**Biaxial strain in the (0001) plane as a handle on the minimum direct gap of GaAlN2 (P3m1)**

Let's find, for GaAlN2 (P3m1), the biaxial strain in the (0001) plane at which the minimum direct gap is 2.619 eV, allowing 0.020 eV either way. The calculations are done with LDA in PySCF. These calculations start from structures relaxed earlier with another method, namely PBEsol. Our options for the calculation are 0, +1, +2 and +3 %. Any answer has to be one of these.

Starting with 0 %, the result is 2.885 eV.

Look at where we started: an end of the range, and the value was already too high. Only one direction is left, so we go to +2 %, which gives 2.633 eV.

Close enough to 2.619 eV, and the search ends after two runs.